Tuning the lattice parameter a of CoSi2 (fluorite) through the pressure

Aim: find the pressure at which CoSi2 (fluorite) has a lattice parameter a of 5.287 Å, within 0.002 Å, using PBEsol in VASP. The only available settings are 0, 1.5, 3 and 4.5 GPa.

The first run, at 0 GPa, gives 5.313 Å. The current result is too high. This points to 1.5 GPa, because pressure usually shortens the lattice parameters, and the run at 1.5 GPa gives 5.300 Å.

Drawing a straight line through the last two results puts the target near 3.0 GPa. The closest available setting is 3 GPa, which gives 5.287 Å. With this result inside the tolerance, the search is complete.

For reference, here are all runs described above, in the order they were made:

```
pressure (GPa)  a (Å)
0               5.313
1.5             5.300
3               5.287
```